### Matching a target maximum gap near the Fermi level within a set of point defects in crystals that contain gallium

The task is to find, among 13 point defects in crystals that contain gallium, a crystal with a maximum gap near the Fermi level of 0.320 eV within 0.060 eV. We calculate one candidate after another with PBEsol, using VASP 6.6.1.

From earlier calculations, I already know the distance to the site's neighbours of every candidate:

| candidate | crystal structure | defect | mean distance to neighbours (Å) |
|---|---|---|---|
| Be2GaCuSe4 | I-42m | Mg-doped, cell of 32 atoms | 2.5170 |
| GaAgO2 | R-3m | S-doped, cell of 28 atoms | 2.2749 |
| GaAlP2 | P-4m2 | Si-doped, cell of 32 atoms | 2.2829 |
| BaGa4Se7 | Pc | I-doped, cell of 24 atoms | 2.8127 |
| Ga2InAsP2 | P3m1 | Se-doped, cell of 24 atoms | 2.6315 |
| Ga2O3 | R-3c | Gd-doped, cell of 40 atoms | 2.2518 |
| Sc2Al3GaN6 | Amm2 | O-doped, cell of 24 atoms | 2.1807 |
| Sc2Ga2InN5 | R3m | Sn-doped, cell of 40 atoms | 2.1979 |
| GaCuSe2 | I-42d | Al-doped, cell of 32 atoms | 2.4139 |
| Al2Ga2SbAs3 | C2 | P-doped, cell of 32 atoms | 2.3832 |
| AlGa4AsP4 | R3m | Pb-doped, cell of 30 atoms | 2.6613 |
| Al5GaSb2As4 | Cm | Zn-doped, cell of 24 atoms | 2.4650 |
| ZnGaPS | R3m | Se-doped, cell of 28 atoms | 2.4471 |

Earlier results show a trend for point defects in crystals that contain gallium. When their distance to the site's neighbours is larger, their maximum gap near the Fermi level is mostly smaller, so I let this guide the choice.

The search opens with Zn-doped Al5GaSb2As4, which gives 0.607 eV.

Because the result is too high, we move to a larger distance to the site's neighbours and choose Se-doped Ga2InAsP2 (2.6315 Å). Its result is 0.337 eV.

The result falls within the tolerance, so this is the crystal the search is after.